## Identifying crystals of space group I4/mmm with a target elastic constant C33

Using Quantum ESPRESSO at the PBE level, we calculate the elastic constant C33 of 8 crystals of space group I4/mmm one at a time until a value of 324 GPa, within 10 GPa, is found. For each candidate, the mean nearest-neighbour distance is already available from earlier calculations and is reported below.

| candidate | mean nearest-neighbour distance (Å) |
|---|---|
| Sc2GaN3 | 2.172 |
| Sc2InN3 | 2.234 |
| Ca | 3.798 |
| AuPdSn | 2.791 |
| Sc2AlN3 | 2.103 |
| AgAuSn | 2.818 |
| YSc2N3 | 2.229 |
| Li4AgCl5 | 2.539 |

Previous results for crystals of space group I4/mmm reveal an inverse correlation: those with a larger mean nearest-neighbour distance mostly exhibit a lower elastic constant C33. This informs the order of evaluation.

The first candidate, AuPdSn, gives an elastic constant C33 of 188 GPa. Since the result lies below the target, the next candidate should have a smaller mean nearest-neighbour distance. The choice is Sc2InN3 (2.234 Å), giving 299 GPa. The last two results, joined by a straight line, point to a mean nearest-neighbour distance of about 2.109 Å. Among the candidates left, Sc2AlN3 is nearest, with 2.103 Å, and gives 370 GPa. A linear estimate from the last two results suggests that the target corresponds to a mean nearest-neighbour distance near 2.188 Å. The nearest remaining candidate is Sc2GaN3, with 2.172 Å, which yields 330 GPa. Agreement with 324 GPa is achieved within the tolerance, identifying this crystal as the one sought.